The search is for a crystal among 8 crystals of space group Cm whose density is 2.737 g/cm³, within 0.100 g/cm³. Candidates are calculated one at a time with r2SCAN+rVV10 in VASP.

The search can draw on the mean atomic mass of each candidate, already known and given in the table below.

\begin{tabular}{lr}
\hline
candidate & mean atomic mass (u) \\
\hline
GaBi2SbTe6 & 138 \\
Zn4Te3S & 85 \\
Mo2Te3S & 101 \\
SiSn & 73 \\
Y2InBN4 & 45 \\
GeBiSbTe4 & 131 \\
AlBPN & 21 \\
Mo4Te7Se & 113 \\
\hline
\end{tabular}

Since earlier results for crystals of space group Cm mostly pair a higher mean atomic mass with a higher density, the candidates are chosen accordingly. Y2InBN4 is taken first, with a result of 4.276 g/cm³. To bring the value down, a crystal with a lower mean atomic mass is needed. AlBPN, with 21 u, gives 2.711 g/cm³. This crystal meets the target, and the search ends after two runs.